A search over number of layers for the wanted minimum direct gap of BN (Fmm2)

Which number of layers brings the minimum direct gap of BN (Fmm2) to 4.5 eV? We accept anything within 0.1 eV. To find out, we run optB88-vdW in CP2K. There are runs at 1, 2, 3 and 5 layers. Those are the only settings we can use.

First try: 5 layers. That gives 4.1 eV. At the extreme setting used first, the computed value is too low. The remaining settings lie on a single side, and 3 layers is taken next. It gives 4.3 eV. Right direction, too small a step. We push on to 2 layers. The result is 4.5 eV. This is close enough to 4.5 eV. We are done, after three runs.

Here are all the runs from above, in the order they were made.

```
layers  minimum direct gap (eV)
5                           4.1
3                           4.3
2                           4.5
```